At what biaxial strain in the (001) plane would the density of PbClF (P4/nmm) reach 6.798 g/cm³, within 0.010 g/cm³? Calculations with SevenNet-l3i5 in SevenNet were used to find out. Only a fixed set of settings was available for the simulations: -3, -1.5, 0, +1.5 and +3 %.

The initial run was made at −3 % and gave 6.952 g/cm³. With the current value too high, the search drew on a basic fact: stretching a crystal usually lowers its density. Following it, the next run was made at −1.5 % and gave 6.912 g/cm³. Drawing a straight line through the two latest results suggested about +2.8 %. The nearest setting, +3 %, gave 6.731 g/cm³. A linear estimate from the last two runs put the target near +1.3 %, so the run was made at +1.5 %, the closest setting available. It gave 6.794 g/cm³. This settled it: +1.5 % gave 6.794 g/cm³, meeting the target of 6.798 g/cm³ after four runs.